# Search for a given density of states near the Fermi level among films that contain magnesium

Which of 13 films that contain magnesium has a density of states near the Fermi level of 1.108 states/eV per atom, within a tolerance of 0.050 states/eV per atom? To answer this, the density of states near the Fermi level is computed for each candidate in turn with PBEsol in GPAW 26.7.0.

Previous calculations have established the mean nearest-neighbour distance of each candidate, and these values are summarized in the table.

```
candidate        crystal structure                     film  mean nearest-neighbour distance (Å)
CaMgSi4(11-20)                   –   8 Å, Mg at the surface                                 2.62
MgScPd2(111)                     –   8 Å, Pd at the surface                                 2.73
MgCuAs(001)                 P4/nmm                   18.7 Å                                 2.59
Mg2Cu2SnSb(100)             Pmn2_1                    4.3 Å                                 2.58
Ba2Mg(101)                  I4/mcm                   11.2 Å                                 3.55
Mg3Cu2O5(001)                    –  10 Å, Cu at the surface                                 2.11
MgZn2(001)                    C2/c                   12.1 Å                                 2.72
MgBi(11-20)                WC type                    7.3 Å                                 3.05
MgPd3(111)              Cu3Au type                    6.8 Å                                 2.74
MgCuBi(110)           half-Heusler                    9.0 Å                                 2.67
Mg3Sc(111)                       –   8 Å, Mg at the surface                                 3.13
MgTi(110)                CsCl type                   14.1 Å                                 2.77
MgAl2Cu(001)                  Cmcm                    7.0 Å                                 2.48
```

Earlier results for films that contain magnesium show that those with a larger mean nearest-neighbour distance mostly have a higher density of states near the Fermi level, and this tendency guides the choice of candidates.

The first candidate is MgScPd2(111), and its density of states near the Fermi level comes out at 0.823 states/eV per atom. The value lies below the target. The next candidate is therefore MgTi(110), with a larger mean nearest-neighbour distance of 2.77 Å, and its calculation yields 1.397 states/eV per atom. Because this value is above the target, the next calculation concerns MgPd3(111), whose mean nearest-neighbour distance is smaller, at 2.74 Å. It returns 1.121 states/eV per atom. With this value the search is complete, as this crystal meets the requirement.